Selection of a crystal with a chosen density of states near the Fermi level from films that contain titanium

The search concerns 12 films that contain titanium. The aim is to find one with a density of states near the Fermi level of 1.406 states/eV per atom ± 0.040 states/eV per atom, calculating the candidates one at a time with PBEsol in VASP. The table lists the mean nearest-neighbour distance of each candidate, taken from earlier calculations.

```
candidate        crystal structure                    film  mean nearest-neighbour distance (Å)
ZrTi(100)                     Pmmn                   9.2 Å                                2.837
Ti2SnBrN3(110)              P4/mmm                   6.5 Å                                2.156
ZrTiSi2(100)                     –  7 Å, Zr at the surface                                2.655
TiNiSi(010)                   Pnma                   7.3 Å                                2.343
HfTiSiC(100)                Pmn2_1                   4.6 Å                                2.162
TiPtSi2(100)                Pmn2_1                   8.0 Å                                2.493
TiTaNbC3(110)                 I4mm                   6.6 Å                                2.122
HfTiSi(001)                   Cmcm                   8.6 Å                                2.645
ZrTiSi4(110)                  F222                   8.5 Å                                2.538
Ti2Ni2SiGe(100)             Pmn2_1                   5.5 Å                                2.372
ZrTi2N3(001)                  Immm                  13.8 Å                                2.097
Ti2TaWN2(110)                 P4mm                   8.6 Å                                2.055
```

Among films that contain titanium, a larger mean nearest-neighbour distance has mostly gone with a higher density of states near the Fermi level in earlier results. The choice of candidates follows this.

The calculation for TiPtSi2(100), the first candidate, yields 0.482 states/eV per atom. A value below the target calls for a larger mean nearest-neighbour distance. The choice is ZrTi(100), whose mean nearest-neighbour distance is 2.837 Å, and its result is 1.381 states/eV per atom. This crystal is the one sought, and the search ends.